## Finding a chosen surface energy among films that contain iridium

The target is a surface energy of 2.587 J/m², within 0.070 J/m². There are 12 films that contain iridium to choose from. Candidates are calculated one by one, using PBEsol in Quantum ESPRESSO. For each candidate, the mean nearest-neighbour distance has already been calculated. The values are collected below.

| candidate | crystal structure | film | mean nearest-neighbour distance (Å) |
|---|---|---|---|
| PtIrSi2(010) | P2_1/m | 3.5 Å | 2.346 |
| IrRu2(0001) | CdI2 type | 13.2 Å | 2.635 |
| LaIr2Si2(100) | P4/nmm | 4.2 Å | 2.473 |
| IrRu(11-20) | R-3m | 5.4 Å | 2.534 |
| IrGe(010) | Pnma | 3.6 Å | 2.415 |
| IrTe2(010) | C2/m | 4.0 Å | 2.526 |
| ScIr3(111) | Cu3Au type | 4.5 Å | 2.645 |
| CuIr(11-20) | WC type | 6.6 Å | 2.532 |
| Pd2RhIr(010) | C2/m | 6.8 Å | 2.601 |
| TiIrSi2(010) | P2_1/m | 4.0 Å | 2.484 |
| Pd3Ir(010) | P2_1/m | 5.8 Å | 2.632 |
| PtIrSiGe(100) | Pmn2_1 | 3.6 Å | 2.373 |

Earlier results cover films that contain iridium. In them, the surface energy is mostly higher where the mean nearest-neighbour distance is larger. This helps decide which candidate to try.

The first calculation is for IrRu(11-20). It gives a surface energy of 3.393 J/m². The result is above the target. A crystal with a smaller mean nearest-neighbour distance is needed. IrGe(010) has a mean nearest-neighbour distance of 2.415 Å, and it gives 1.381 J/m². A linear estimate from the last two results gives a mean nearest-neighbour distance of about 2.486 Å. TiIrSi2(010) is nearest among those left. Its mean nearest-neighbour distance is 2.484 Å, and it gives 1.676 J/m². The value falls short. So the search moves to a larger mean nearest-neighbour distance. Next is CuIr(11-20), with 2.532 Å. It yields 2.545 J/m². This crystal meets the target of 2.587 J/m². The search is complete.